For ZnSiN2 (P3m1), the biaxial strain in the (0001) plane is sought at which the density equals 4.60 g/cm³ to within 0.02 g/cm³. The calculations use PBEsol in VASP 6.6.1. Runs may be made at 0, +1.2, +2.4 and +3.6 %. No other settings are possible.

The search begins at +1.2 %, with a result of 4.74 g/cm³. It is known that stretching a crystal usually lowers its density. With the current value too high, this points to +3.6 % as the next setting, which gives 4.57 g/cm³. The target lies between the results at +1.2 % and +3.6 %, so the next run is at +2.4 %, between the two. It gives 4.65 g/cm³. The settings +2.4 % and +3.6 % are adjacent, and the target, 4.60 g/cm³, falls between their results. Neither lies within the tolerance, so the search ends without a match. The nearest result is that of +3.6 %, 4.57 g/cm³. Linear interpolation places the target at about +3.2 %.